## Screening crystals that contain calcium by effective hole mass

In this exercise, the effective hole mass of 14 crystals that contain calcium is calculated one candidate at a time, using PBE in VASP, until one comes within 0.060 mₑ of 0.868 mₑ. Earlier calculations give the band gap of each candidate, as listed in the table below.

| candidate | structure | band gap (eV) |
|---|---|---|
| Ca2Mg4Bi3P | Cm | 0.5 |
| Ca6SbAsN2 | Fm-3m | 0.6 |
| CaZn2N2 | P-3m1 | 0.6 |
| SrCaGe | Pnma | 0.5 |
| Sr3CaPtO6 | R-3c | 2.3 |
| CaZn2P2 | P-3m1 | 0.9 |
| SrCaCl4 | R-3m | 5.1 |
| Ca2Mg4Bi3As | Cm | 0.5 |
| CaWPb2O6 | I4/m | 2.1 |
| CaTiO3 | R3m | 2.4 |
| Cs2Ca2BrCl5 | I4/mmm | 5.0 |
| SrCaBr2Cl2 | R3m | 4.6 |
| CaZnCd2O4 | P-42m | 0.9 |
| BaCaZr2O6 | Cmcm | 3.5 |

To guide the choice, we rely on earlier results for crystals that contain calcium: where the band gap is larger, the effective hole mass is mostly larger as well. For BaCaZr2O6, the first candidate, the calculated effective hole mass is 2.365 mₑ. The result is above the target, so we move to a crystal with a smaller band gap. We choose Ca2Mg4Bi3P (0.5 eV), which gives 0.140 mₑ. To bring the value up, we pick a crystal with a larger band gap: CaTiO3, at 2.4 eV. This gives 1.299 mₑ. From a straight line through the two most recent results, we need a band gap of about 1.7 eV. CaWPb2O6, with 2.1 eV, is the closest of the remaining candidates and gives 0.836 mₑ. That is within the tolerance, so the search ends here after four runs.